Among 11 crystals of four elements, which one has a band gap of 2.72 eV, to within 0.10 eV? Candidates are calculated one after the other with PBEsol in VASP 6.6.1.

The table below lists the previously calculated formation energy for each of the candidates.

| candidate | formation energy (eV/atom) |
|---|---|
| InNi3Au3Sn (Pmm2) | 0.1484 |
| B6As2PN3 (Cm) | -0.1873 |
| LaYTi2S6 (Fm-3m) | -1.5094 |
| MgAlSe2I (P2/m) | -0.7403 |
| Nb3Si5Ge4C4 (Pm) | 0.0838 |
| Rb3KHg2O4 (Amm2) | -1.0845 |
| Mg3Zn3Te5Se (P31m) | -0.6188 |
| Zn3HgTe2Se2 (Cm) | -0.3957 |
| Sc2AlGaO6 (P-6m2) | -3.0866 |
| CsWSbO6 (Imma) | -2.0154 |
| ZnCd3Te2Se2 (P3m1) | -0.4578 |

The selection of candidates is guided by earlier results for crystals of four elements, in which a higher formation energy mostly goes with a smaller band gap.

Starting with Mg3Zn3Te5Se, the result obtained is 1.02 eV. Being below the target, this result points to a crystal with a lower formation energy. CsWSbO6, whose formation energy is -2.0154 eV/atom, gives 2.77 eV. With this result the search is complete after two runs. The crystal matches 2.72 eV within the tolerance.